The minimum direct gap of BiSbTe2Se (single layer) is calculated at several values of biaxial strain in its plane with PBE in VASP, until it reaches 0.98 eV to within 0.01 eV. The settings open to calculation are limited to -1, 0, +1 and +2 %.

The first run, at +1 %, gives 1.02 eV.

The result exceeds the target, and a second point is needed to see which way to go. At +2 % the value is 0.99 eV.

The result is within the tolerance, and no further runs are needed.